# Search over biaxial strain in the (0001) plane for a target mean nearest-neighbour distance in SiGe4Sn3 (R3)

This record follows a search for the biaxial strain in the (0001) plane that brings the mean nearest-neighbour distance of SiGe4Sn3 (R3) to 2.5797 Å, within 0.0020 Å. All runs used PBE in CP2K 2026.2. Keep in mind that runs exist for -1, 0, +1 and +2 % only.

The search begins with a run at -1 %. The result is 2.5586 Å. Given that the value is too low and that stretching a crystal usually moves its atoms apart, the appropriate next setting is 0 %. It yields 2.5689 Å. From a linear estimate based on the last two runs, the target should lie at about +1.0 %. Running at +1 %, the closest available setting, gives 2.5806 Å. The result lies within the tolerance, and no further runs are needed.

The table below lists every run described above, in the order in which it was made.

```
strain (%)  mean nearest-neighbour distance (Å)
-1                                       2.5586
0                                        2.5689
1                                        2.5806
```